Target formation energy -1.839 eV/atom, tolerance 0.100 eV/atom, among 11 crystals that contain barium. Calculations one candidate at a time, PBEsol in VASP 6.6.1. Earlier calculations give the following volume per atom for the candidates.

```
candidate,structure,volume per atom (Å³)
BaAlSi,P-6m2,26.87
BaSrHfPbO6,F-43m,14.68
BaSrTa2O6,Fm-3m,13.33
Ba2HfSnSe6,P-3m1,27.50
BaSrHf2O6,Cmmm,13.93
BaCa2BiN,P4/mmm,26.80
Ba2NiMoO6,Fm-3m,12.84
BaSrTiNbO6,P4mm,12.79
BaAu2S2,I4/mmm,21.34
BaPd2TeC,P4mm,20.60
BaSrAsI,R3m,37.64
```

Among crystals that contain barium, those with a larger volume per atom have mostly had a higher formation energy in earlier results. The choice follows this trend. For BaPd2TeC, calculated first, the result is -0.093 eV/atom. A smaller volume per atom should lower the result. Candidate BaSrTiNbO6 (12.79 Å³) gives -3.131 eV/atom. From a linear estimate the target lies at a volume per atom of about 16.11 Å³. BaSrHfPbO6, with 14.68 Å³, comes nearest of those left and gives -2.616 eV/atom. No crystal found. The results and the search rule place the volume per atom of the wanted crystal between 14.68 Å³ and 20.60 Å³. None of the remaining untried candidates lies in that interval. Nearest value: -2.616 eV/atom, for BaSrHfPbO6.